# Finding the strain along [0001] under uniaxial stress that gives TiWCN (P3m1) a chosen maximum atomic spin moment

Which strain along [0001] under uniaxial stress gives TiWCN (P3m1) a maximum atomic spin moment of 0.330 μB? We accept any result within 0.020 μB. To find out, we run PBEsol calculations in VASP. Only the following settings can be chosen for a run: -3, -2, -1 and 0 %.

Let us start with 0 %. The result is 0.411 μB.

The first run sat at one end of the range of settings, and its result came out too high. That leaves settings on one side only. The next run, at −2 %, gives 0.002 μB.

The results at −2 % and 0 % bracket the target. We choose −1 %, a setting between the two. The result is 0.322 μB.

We have hit the target within the tolerance. The search is over.